Among 9 crystals with the rock-salt structure, a crystal is sought with a Fermi velocity of 12.418 ×10⁵ m/s, within a tolerance of 0.400 ×10⁵ m/s. The Fermi velocity of each candidate is calculated in turn with vdW-DF-C09, using SIESTA. The candidates, together with their mean nearest-neighbour distances from earlier calculations, are listed below.

```
candidate	mean nearest-neighbour distance (Å)
ScS	2.5812
ScSe	2.7131
SnSb	3.0722
CdSe	2.8264
SnAs	2.8917
SnP	2.7851
GaBi	2.9760
TiSi	2.5303
SiC	2.0361
```

Among crystals with the rock-salt structure, a larger mean nearest-neighbour distance has in earlier results mostly gone together with a higher Fermi velocity. The search draws on this tendency. The first calculation, for CdSe, gives a Fermi velocity of 4.247 ×10⁵ m/s. The result lies below the target. A candidate with a larger mean nearest-neighbour distance is therefore selected, namely SnSb, at 3.0722 Å, and its calculation yields 13.671 ×10⁵ m/s. The last two results, joined by a straight line, point to a mean nearest-neighbour distance of about 3.0395 Å. This is best matched among the remaining candidates by GaBi (2.9760 Å), for which the value is 12.623 ×10⁵ m/s. With this value, the crystal meets the target of 12.418 ×10⁵ m/s and the search is complete after three runs.